Here the pressure is varied until the lattice parameter b of Pt7Si4 (Imm2) lies within 0.020 Å of 11.873 Å. Every run uses MACE-MPA-0 and the program MACE. The settings at which a run can be made are 0, 2, 4 and 8 GPa, and none besides.

At 0 GPa the calculation gives 12.249 Å. It is known that pressure usually shortens the lattice parameters. With the present result too high, that points us towards 4 GPa, and the calculation there gives 12.040 Å.

Drawing a straight line through the two most recent results, we expect the target near 7.2 GPa. We therefore run at 8 GPa, the closest setting to hand, and obtain 11.882 Å. We are within the tolerance, so the search is complete.